The lattice parameter a of GeSeS (Pc) as a function of share of Ge replaced by Si

Using PET-OMAD-S+D3(BJ) in UPET 0.3.1, we look for the share of Ge replaced by Si at which GeSeS (Pc) reaches a lattice parameter a of 6.0730 Å, allowing a deviation of 0.0100 Å. It is worth keeping in mind that the runs are limited to a fixed set of settings, namely 0, 25, 50, 75 and 100 %.

A first calculation at 75 % yields 5.9730 Å. Too low, then. To learn which way to go, a second run is made at 25 %, and it gives 6.0725 Å. The result therefore meets the target of 6.0730 Å within the tolerance, and we end the search.